The minimum direct gap of Li3Bi (Fm-3m) as a function of isotropic strain

For Li3Bi (Fm-3m), we search for the isotropic strain that gives a minimum direct gap of 0.59 eV within 0.03 eV. The runs use PBEsol in the unnamed code. Calculations are available only at 0, +0.33, +1.89 and +3.88 %.

Run one uses 0 % and gives 1.09 eV. The search began at an end of the available settings. That result exceeds the target. The next candidate is +1.89 %, on the only side left. It yields 0.83 eV.

A straight line through the last two points meets the target near +3.63 %. We take +3.88 %, the nearest setting, which gives 0.58 eV. With 0.58 eV at +3.88 %, the target of 0.59 eV is met after three runs.